# Strain along [0001] under uniaxial stress as a control on the volume per atom of CoNiSi4 (R-3m)

The task was to find the strain along [0001] under uniaxial stress that brought the volume per atom of CoNiSi4 (R-3m) to 12.60 Å³, within 0.02 Å³. Calculations were done with PBEsol in Quantum ESPRESSO 7.5. Only the settings -1.5, 0, +1.5 and +3 % were accessible to the calculations.

At 0 %, the first result was 12.63 Å³.

-1.5 % came next and gave 12.54 Å³. It was chosen because the value had been too high and stretching a crystal usually gives it more volume.

No setting met the tolerance. The target of 12.60 Å³ lay between the results for -1.5 % and 0 %, which are neighbouring settings, but neither was close enough. The closest was 0 %, at 12.63 Å³, and a straight line between the two results reached the target at about -0.5 %.